For ScAl2InO6 (R3), we look for the strain along [0001] under uniaxial stress at which the volume per atom comes to 10.198 Å³ within 0.020 Å³. All runs use PBE and are done in VASP 6.6.1. Runs can be done at -4.5, -3, -1.5 and 0 %, but not at any setting in between or beyond.

We start at 0 % and get 10.304 Å³. The value we have is too high, and we know that stretching a crystal usually gives it more volume. That points us to -3 %. This run gives 10.100 Å³. From a straight line through the two latest results, the target should be reached at about -1.6 %. Running at -1.5 %, the nearest option, gives 10.202 Å³. This lies within the tolerance, and we stop here after three runs.